**Selecting from crystals of space group Pmmm by mean nearest-neighbour distance**

This search covers 9 crystals of space group Pmmm. We seek a mean nearest-neighbour distance of 2.753 Å within 0.010 Å. Each candidate is calculated in turn with PBEsol in VASP 6.6.1. The known mean atomic masses of the candidates are as follows.

```
candidate    mean atomic mass (u)
FeNi2Re                     89.86
Nb3Al5                      51.70
MnFe2Co4Ni5                 57.99
GaCu3                       65.09
ZnFeTe2                     94.11
Al4CoNi2Rh                  48.39
WSiO4                       45.99
Ge3SnS4                     58.10
NiRu3                       90.48
```

The choice follows a trend from earlier results for crystals of space group Pmmm: where the mean atomic mass is higher, the mean nearest-neighbour distance is mostly larger.

For MnFe2Co4Ni5, the first candidate, the mean nearest-neighbour distance is 2.449 Å. Below the target, the search moves to a higher mean atomic mass and takes FeNi2Re (89.86 u). This gives 2.464 Å. Since the value is too low, we try ZnFeTe2. Its mean atomic mass of 94.11 u is higher. The result is 2.763 Å. The tolerance is met. The search is complete after three runs.